## H3C4S3N (P2_1/c): finding the right pressure for a target lattice parameter c

So for H3C4S3N (P2_1/c), we're looking for the pressure where the lattice parameter c comes out at 14.7965 Å, within 0.0020 Å. The runs are r2SCAN+D3(BJ), done in the unnamed code. We can't pick any setting we like. We can run at 0, 0.5, 1 and 2 GPa, and only there.

Let's begin at 0 GPa. We get 14.8016 Å.

Our value is too high. Because pressure usually shortens the lattice parameters, the next step is 0.5 GPa. It gives 14.7956 Å.

That is close enough to 14.7965 Å. The search is done after two runs.